### Finding the right pressure for a chosen volume per atom in TaGaNi3Cu3 (Pmmm)

At which pressure does the volume per atom of TaGaNi3Cu3 (Pmmm) reach 12.10 Å³, within 0.04 Å³? Calculations with optB88-vdW in SIESTA 5.4.2 can answer this. Runs were possible at a fixed set of settings only. These were 0, 4, 8 and 12 GPa.

The first run is at 4 GPa. It gives 12.32 Å³. The current value is too high. Here the physics helps, since pressure lowers the volume per atom. The next setting is therefore 8 GPa. It gives 12.09 Å³. That meets the target of 12.10 Å³, so the search is over. To hit 12.10 Å³ exactly, the setting would be roughly 7.83 GPa, judging by interpolation between the runs.